**The number of layers at which MoS2 (P6_3/mmc) reaches a target ionisation energy**

For MoS2 (P6_3/mmc), we search for the number of layers that gives an ionisation energy of 6.17 eV within 0.04 eV. The calculations use LDA in SIESTA. The available settings are 1, 2, 3 and 5 layers, and no others.

The search begins at 5 layers, where the result is 5.44 eV.

A first result below the target at the outermost setting leaves only one direction open. The search therefore turns to 3 layers and finds 5.49 eV.

The direction is right, but the step is too short. At 2 layers, further along, the result is 5.62 eV.

Continuing in the same direction, we calculate at 1 layer and get 6.20 eV.

The value falls within the tolerance, and the search concludes here.